To find the strain along [110] under uniaxial stress at which HfO2 (rutile) has a band gap of 3.783 eV, within 0.005 eV, a series of LDA calculations was run in FLEUR. All crystals were first relaxed with PBEsol, and the calculations were then performed on the relaxed structures. Only the settings 0, +1, +2 and +3 % were available for the runs.

We start at +2 %, where the calculation yields 3.710 eV.

As the result is too low and the direction of change is not yet known, we try +1 % next and obtain 3.746 eV.

A straight line through the last two runs reaches the target at about 0.0 %. The nearest available setting is 0 %, which gives 3.783 eV.

The result lies within the tolerance, and the search is complete after three runs.

The table below lists all runs described above, in the order in which they were made.

| strain (%) | band gap (eV) |
|---|---|
| 2 | 3.710 |
| 1 | 3.746 |
| 0 | 3.783 |